### Finding the pressure that gives GaIn2Te2Se (Immm) a chosen lattice parameter c

For GaIn2Te2Se (Immm), we look for the pressure that gives a lattice parameter c of 12.34 Å, to within 0.01 Å. Each run is an LDA calculation in CP2K. The choice is restricted to 0, 1, 2 and 3 GPa, since these are the only settings at which a run can be made.

Our first calculation is made at 0 GPa. It gives 12.46 Å. So far the value is too high. Physics gives a clear hint here: pressure usually shortens the lattice parameters. Following that hint, we move to 1 GPa and obtain 12.40 Å. By a straight-line estimate from the two latest runs, we need about 2.0 GPa. The closest setting is 2 GPa, which gives 12.34 Å. This result lies within the tolerance, which completes the search.

The following table summarizes each run described so far, keeping the order in which they were made.

```
pressure (GPa)  c (Å)
0               12.46
1               12.40
2               12.34
```